### Adjusting biaxial strain in the (0001) plane to reach a target in-plane stress in VSnS4 (P3m1)

At which biaxial strain in the (0001) plane does VSnS4 (P3m1) have an in-plane stress of 0.721 GPa, to within 0.100 GPa? Calculations with PET-OMat-S+D3(BJ) in UPET are used to answer this. We can run the calculations at -1, -0.5, +0.5 and +1 %, and at no other settings.

At -0.5 %, the first result is -0.718 GPa. The value so far is too low. Because more stretching needs more tensile stress, the next run uses +0.5 %, which gives 0.677 GPa. This lies within the tolerance, so the search ends here.